This brief looks for the thickness of a film with (110) faces at which ZnBeO2 (I-42d) has an electron affinity of 3.280 eV, to within 0.004 eV. The calculations use HSE06@PBE and are run with GPAW. Structural relaxation was done beforehand, with PBE. For reference, the available settings are 4.6, 6.1, 7.6 and 9.1 Å, and no others.

We begin at 9.1 Å, which gives 3.318 eV.

A value above the target at the outermost setting leaves settings on one side only. The next, 6.1 Å, yields 3.278 eV.

That is close enough to the target of 3.280 eV, and the search stops here.